### In5As2P3 (Cm): the strain along [001] under uniaxial stress required for a prescribed volume per atom

Calculations at the PET-OMAD-S level in UPET 0.3.1 were used to locate the strain along [001] under uniaxial stress at which In5As2P3 (Cm) attains a volume per atom of 26.307 Å³, to within 0.010 Å³. Runs can be carried out only at -1.5, -1, -0.5 and 0 %, with no intermediate settings.

At 0 %, the initial run returns 26.492 Å³. So far the value is too high. It is known that stretching a crystal usually gives it more volume, and the search therefore continues with -0.5 %, for which we obtain 26.416 Å³. From a straight line through the last two points, the target should lie at roughly -1.22 %. The run at -1 %, the nearest setting available, yields 26.347 Å³. According to a linear estimate from the last two runs, the target is reached at about -1.29 %. At -1.5 %, the closest available setting, we find 26.278 Å³. Between the neighbouring settings -1.5 % and -1 %, the result passes through the target of 26.307 Å³, yet neither of them lies within the tolerance. The setting -1.5 % comes closest, giving 26.278 Å³, and a straight line between the two results reaches the target at about -1.29 %.